The question here is at which pressure the volume per atom of Ta (bcc) comes to 17.803 Å³, to within 0.040 Å³. Calculations with spline MEAM in LAMMPS are used to find it. Calculations can be run only at the settings 0, 2, 4, 6 and 8 GPa.

We begin at 8 GPa, which gives 17.641 Å³. We know that pressure lowers the volume per atom. With the current value too low, this points to 4 GPa as the next setting, and the run there gives 17.985 Å³. Fitting a straight line to the last two points, we expect the target at roughly 6.1 GPa. The closest available choice, 6 GPa, yields 17.808 Å³. Since this falls within the tolerance, the search ends after three runs.

The following table gathers every run discussed so far, listed in the order in which they were performed.

```json
[
  {"pressure (GPa)": 8, "volume per atom (Å³)": 17.641},
  {"pressure (GPa)": 4, "volume per atom (Å³)": 17.985},
  {"pressure (GPa)": 6, "volume per atom (Å³)": 17.808}
]
```